### Biaxial strain in the (001) plane needed for a chosen minimum direct gap in In3Se2S (Cm)

This search finds the biaxial strain in the (001) plane for which the minimum direct gap of In3Se2S (Cm) equals 1.0 eV within 0.1 eV. Calculations: PBE+D4, CP2K 2026.2. The structures were relaxed beforehand with PBE+D3(BJ). Calculations exist for -3, -1.5, 0 and +1.5 % and for no other settings.

A first calculation at 0 % returns 0.4 eV. The result is below the target. A single run cannot tell the direction, so the next one is at -1.5 %. It gives 0.7 eV. A straight line through the last two points gives about -3.0 %. The nearest available setting is -3 %. It yields 1.0 eV. That matches 1.0 eV within the tolerance, and the search is done.